On the strain along [001] under uniaxial stress required for a given volume per atom of Al3InSb4 (Amm2)

I searched for the strain along [001] under uniaxial stress that gives Al3InSb4 (Amm2) a volume per atom of 31.78 Å³, accepting a deviation of 0.02 Å³. All runs used PBE with VASP 6.6.1. No settings other than -1, 0, +1 and +2 % can be used for the runs.

At 0 %, the calculation gives 31.67 Å³. At this point the result is too low. It is known that stretching a crystal usually gives it more volume, so the search moves to +2 %. This gives 31.90 Å³.

Drawing a straight line through the two most recent points puts the target near +1.0 %, so the next run is at +1 %, the closest setting available, and it yields 31.79 Å³. That is close enough to the target of 31.78 Å³, and the search concludes after three runs.